Search over thickness of a film with (110) faces for a set band gap of CdS (zinc blende)

CdS (zinc blende): which thickness of a film with (110) faces gives a band gap of 1.74 eV, to within 0.03 eV? Calculations with PBEsol in PySCF 2.15.1 should answer this. Structures were relaxed beforehand with PBE. Only 4.2, 6.3, 8.4 and 10.5 Å can be run, and nothing else is available.

Starting at 10.5 Å gives 1.48 eV. A value below the target at the end of the range leaves only one direction open. The run with 6.3 Å comes next and gives 1.73 eV. This is close enough to 1.74 eV, so the search ends here, after two runs.